Among 10 films with (001) faces that contain copper, we look for one whose surface energy equals 1.190 J/m², within 0.020 J/m², calculating one candidate after another with MEAM in LAMMPS 22 Jul 2025.

The following table lists the mean nearest-neighbour distance for each candidate, taken from earlier calculations.

| candidate | crystal structure | film | mean nearest-neighbour distance (Å) |
|---|---|---|---|
| Cu(001) | fcc | 5.4 Å | 2.515 |
| Cu4Pt(001) | Immm | 19.5 Å | 2.539 |
| Cu5Pt(001) | P2/m | 6.2 Å | 2.549 |
| CoCu2(001) | I4/mmm | 16.8 Å | 2.515 |
| NiCu2(001) | I4/mmm | 15.8 Å | 2.512 |
| NiCu(001) | C2/m | 7.7 Å | 2.471 |
| CoCu3(001) | Cmcm | 3.5 Å | 2.430 |
| Co2Cu(001) | C2/m | 11.3 Å | 2.468 |
| Co3Cu2(001) | Immm | 12.6 Å | 2.464 |
| Ni2Cu3(001) | C2/m | 8.0 Å | 2.452 |

The choice follows a trend in earlier results for films with (001) faces that contain copper: where the mean nearest-neighbour distance is larger, the surface energy is mostly lower.

1. A calculation on NiCu2(001) opens the search and returns 1.394 J/m².
2. Too high, so we turn to Cu4Pt(001), whose mean nearest-neighbour distance of 2.539 Å is larger. It gives 1.370 J/m².
3. To bring the result down toward the target, we choose a larger mean nearest-neighbour distance: Cu5Pt(001) with 2.549 Å, giving 1.087 J/m².

After three runs, the search stops without a crystal that meets the target of 1.190 J/m². The trend in the results and the guiding rule point to mean nearest-neighbour distance between 2.539 Å and 2.549 Å. No remaining candidate lies in that interval. Cu5Pt(001) comes closest, with 1.087 J/m².